Calculations with PBE in Quantum ESPRESSO determine the pressure that brings the volume per atom of Ba2NbBiO6 (P4/mmm) to 16.09 Å³ within 0.04 Å³. Only the settings 0, 1.5, 3, 4.5 and 6 GPa are available for runs.

Starting at 0 GPa, the result is 16.21 Å³. Current value: too high. Because pressure lowers the volume per atom, the search moves to 1.5 GPa and obtains 16.00 Å³. Neither 0 GPa nor 1.5 GPa, the two settings whose results enclose 16.09 Å³, is within tolerance. 1.5 GPa is closer, giving 16.00 Å³. A straight line between them places the target at approximately 0.9 GPa.